One of 8 crystals that contain hydrogen with a band gap of 5.03 eV, within a tolerance of 0.07 eV, is sought. The candidates are calculated in turn with HSE06, using VASP 6.6.1.

The candidates are listed below together with their mean atomic mass, which is already known.

```
candidate          mean atomic mass (u)
NaH (NiAs type)                    12.0
H4CN2O (P-42_1m)                    7.5
CsH (zinc blende)                  67.0
CsH (rock salt)                    67.0
GeH (P-3m1)                        36.8
MgH2 (rutile)                       8.8
NaH (P6_3/mmc)                     12.0
CsH (CsCl type)                    67.0
```

The choice is guided by a trend seen in earlier results for crystals that contain hydrogen: among them, a higher mean atomic mass mostly goes with a smaller band gap. The first candidate is CsH (CsCl type), for which a band gap of 3.58 eV is obtained. A crystal with a lower mean atomic mass is needed because the last value is too low. The choice falls on NaH (NiAs type) (mean atomic mass 12.0 u), which gives 4.49 eV. Since the value falls short of the target, a candidate with a lower mean atomic mass is chosen, namely H4CN2O (7.5 u). The calculation yields 6.59 eV. To lower the result, a crystal with a higher mean atomic mass is required, and MgH2, with 8.8 u, is selected. It gives 5.04 eV. The target of 5.03 eV is met within the tolerance, and the search among the crystals ends here.